Adjusting biaxial strain in the (110) plane to reach a set volume per atom in SiO2 (P4_12_12)

Runs with LDA in Quantum ESPRESSO were made to find the biaxial strain in the (110) plane at which SiO2 (P4_12_12) had a volume per atom of 14.299 Å³, within 0.060 Å³. Calculations could be carried out only at 0, +1, +2 and +3 %.

The first run, at 0 %, gave 13.836 Å³. Because stretching a crystal usually gives it more volume, a result that was too low indicated which side to search next. The workflow ran +2 % and obtained 14.483 Å³. From the last two runs, a linear estimate placed the target near +1.4 %. The nearest available setting, +1 %, gave 14.170 Å³. The target of 14.299 Å³ fell between the results of +1 % and +2 %, two neighbouring settings, and neither result was within the tolerance. The search therefore ended without a match. Of the two, +1 % came closest, with 14.170 Å³. Interpolating linearly between the two results gave an estimate of about +1.4 % for the target.